## Search over pressure for a given Fermi velocity of ZnPbTeS (P4/mmm)

For ZnPbTeS (P4/mmm), we look for the pressure at which the Fermi velocity equals 5.455 ×10⁵ m/s within a tolerance of 0.010 ×10⁵ m/s. The answer is found by running WC calculations in Quantum ESPRESSO at several settings. The geometries come from an earlier relaxation with r2SCAN and were kept as they were for the present calculations. The settings available for runs are 0, 0.5, 1 and 1.5 GPa, and each run uses exactly one of them.

A first calculation at 0 GPa returns 5.318 ×10⁵ m/s.

The search began at one end of the settings, where the result turned out too low. Only one direction was left open after that, and the following run, at 0.5 GPa, gave 5.389 ×10⁵ m/s.

A straight line through the last two runs reaches the target at about 0.96 GPa. The nearest available setting is 1 GPa, and the run there gives 5.460 ×10⁵ m/s.

The target is reached at 1 GPa, with 5.460 ×10⁵ m/s. This took three runs in all.

For reference, the following table gives each of these runs in the sequence in which they were performed.

| pressure (GPa) | mean Fermi velocity (×10⁵ m/s) |
|---|---|
| 0 | 5.318 |
| 0.5 | 5.389 |
| 1 | 5.460 |